The aim is to find the biaxial strain in its plane at which ScSbTeSe2 (single layer) has a maximum zone-centre phonon frequency without LO shift of 256.0 cm⁻¹ within 0.8 cm⁻¹, using MACE-MPA-0 calculations in MACE 0.3.16. Runs are available only at 0, +0.5, +1 and +2 %.

A first calculation at 0 % yields 271.0 cm⁻¹. The first result, obtained at the outermost setting, exceeds the target. All remaining settings therefore lie in one direction, and the next run, with +0.5 %, gives 267.2 cm⁻¹. A linear estimate from the last two runs puts the target near +1.97 %. The closest setting available is +2 %, and it yields 256.0 cm⁻¹. This is within the tolerance, and the search ends.